## Solution: tuning the ionisation energy of PtSnSe4 (single layer) through the biaxial strain in its plane

Question: for which biaxial strain in its plane is the ionisation energy of PtSnSe4 (single layer) equal to 5.509 eV, within 0.020 eV? I settle it with calculations at the PBEsol level in PySCF 2.15.1. Runs are only possible at -2, -1, 0, +1 and +2 %.

A first run at −2 % yields 5.270 eV. Starting from the extreme setting gave a value that is too low, so I move inward to 0 %. The result is 5.430 eV.

From the last two points, a straight line gives roughly +1.0 %. The closest setting I can use is +1 %, and it gives 5.506 eV. This satisfies the tolerance, so no further run is needed.